**Finding the pressure that gives ScAlN2 (P-4m2) a chosen mean nearest-neighbour distance**

For ScAlN2 (P-4m2), we search for the pressure at which the mean nearest-neighbour distance equals 1.961 Å within 0.001 Å. All runs use PBEsol in VASP. Only 0, 1.5, 3 and 4.5 GPa are available as settings for the runs.

The search begins at 0 GPa, which gives 1.967 Å. The current result is too high. We use the fact that pressure usually brings the atoms closer together and choose 1.5 GPa as the next setting. This run gives 1.961 Å. We accept this result, since it falls within the tolerance around the target 1.961 Å. The search ends after two runs.